### Finding the share of Ba replaced by Sr that gives BaLiP (P6_3/mmc) a chosen volume per atom

We seek the share of Ba replaced by Sr at which BaLiP (P6_3/mmc) has a volume per atom of 24.27 Å³, within 0.20 Å³. The calculations use LDA in GPAW 26.7.0. The available settings are 0, 25, 50, 75 and 100 %. No others can be used.

At 75 %, the first run yields 21.73 Å³.

Too low. A single run cannot show the direction. The next run is at 50 %. It yields 22.60 Å³.

Draw a straight line through the last two points. It meets the target near 2 %. At 0 %, the closest setting, we get 24.18 Å³.

This is within the tolerance. The search ends.